### Matching a target minimum direct gap within a set of crystals of two elements

The question here is which of 10 crystals of two elements has a minimum direct gap of 0.80 eV to within 0.10 eV. We calculate the minimum direct gap candidate by candidate with r2SCAN+D4, using the unnamed code. We start from the mean atomic mass, known in advance for all candidates:

\begin{tabular}{lr}
\hline
candidate & mean atomic mass (u) \\
\hline
InSe (R3m) & 97 \\
SiC (wurtzite) & 20 \\
InTe (R3m) & 121 \\
SrO (rock salt) & 52 \\
InS (R3m) & 73 \\
ZnTe (R3m) & 96 \\
GaN (wurtzite) & 42 \\
AlN (P6\_3/mmc) & 20 \\
MgF2 (rutile) & 21 \\
InS (C2/m) & 73 \\
\hline
\end{tabular}

In earlier results for crystals of two elements, candidates with a higher mean atomic mass mostly had a smaller minimum direct gap, so we let the mean atomic mass steer the search.

First in line is SiC. Its minimum direct gap is 4.49 eV. The value lies above the target, so we move to InS (R3m), whose higher mean atomic mass of 73 u should help. It gives 1.25 eV. This is too high, so we turn to a crystal with a higher mean atomic mass: ZnTe, whose mean atomic mass is 96 u. It gives 1.88 eV. Against expectation, the value for ZnTe moved away from the target, so the mean atomic mass is only part of the picture. We continue nonetheless. To bring the result down, we pick a crystal with a higher mean atomic mass, namely InTe (121 u), and obtain 0.78 eV. That result lies within the tolerance, which makes this crystal the one sought. The search took four runs in total.